**Search over strain along [110] under uniaxial stress for a target volume per atom of SnPbTeSe (P4/mmm)**

For SnPbTeSe (P4/mmm), I searched for the strain along [110] under uniaxial stress that brings the volume per atom to 30.4 Å³ ± 0.1 Å³. All runs used PBEsol in VASP. I can only run calculations at the following settings: -1, 0, +1 and +2 %.

I began with a run at 0 %, which gave 30.1 Å³. At this point the result is too low. I know that stretching a crystal usually gives it more volume, so the next setting to try is +2 %. It gave 30.6 Å³. A straight line through the last two runs reaches the target at about +1.2 %. The nearest available setting is +1 %, which gave 30.4 Å³. The result lies within the tolerance of the target, so no further runs are needed.